### Biaxial strain in the (0001) plane and the density of states near the Fermi level of NbS2 (CdI2 type)

This section determines the biaxial strain in the (0001) plane at which the density of states near the Fermi level of NbS2 (CdI2 type) reaches 0.61 states/eV per atom, within 0.01 states/eV per atom. The question is answered by calculations with LDA in FLEUR. Structural relaxation preceded these calculations and was performed with PBE+D3(BJ). For this purpose, computations are limited to the values 0, +1, +2 and +3 %.

The first run, at 0 %, gives 0.54 states/eV per atom. A result below the target at the outermost setting leaves only one direction open for the search. The calculation proceeds to +2 %, which gives 0.63 states/eV per atom. Since the runs at 0 % and +2 % enclose the target, a setting between them, +1 %, is chosen next. It yields 0.58 states/eV per atom. Although the results for the adjacent settings +1 % and +2 % enclose the target of 0.61 states/eV per atom, both lie outside the tolerance. Of the two, +2 % gives the closer value, 0.63 states/eV per atom. On a linear interpolation the target would be reached at about +1.6 %.

The following table summarizes all runs in the order in which they were performed.

```
strain (%)  DOS within 0.2 eV of the Fermi level (states/eV per atom)
0                                                                0.54
2                                                                0.63
1                                                                0.58
```